**Finding the biaxial strain in the (001) plane that gives Sc3InN (Pm-3m) a wanted mean nearest-neighbour distance**

The aim is to find the biaxial strain in the (001) plane at which Sc3InN (Pm-3m) has a mean nearest-neighbour distance of 2.416 Å, to within 0.002 Å. Runs are made with PET-OMat-S in UPET. The available settings are -1, -0.5, 0, +0.5 and +1 %. Runs at other values are not possible.

The first run, at 0 %, gives 2.422 Å. So far the result is too high. From physics we know that stretching a crystal usually moves its atoms apart. Following that, the next run is at −0.5 %, which gives 2.413 Å. No available setting meets the tolerance. The target 2.416 Å falls between the results of the neighbouring settings −0.5 % and 0 %. Of these, −0.5 % comes closest, at 2.413 Å. Drawing a straight line between the two results, the target would be reached at about −0.33 %.